To find the strain along [0001] under uniaxial stress giving Al3Pt2 (P-3m1) a mean nearest-neighbour distance of 2.536 Å (tolerance 0.001 Å), a series of PBE calculations was run in SIESTA 5.4.2. Only the settings -0.5, 0, +0.5 and +1 % can be run.

The first run, at 0 %, gives 2.543 Å.

Stretching a crystal usually moves its atoms apart, and the value so far is too high. The next run accordingly uses −0.5 % and yields 2.536 Å.

This meets the target: at −0.5 % the value is 2.536 Å, after two runs in total.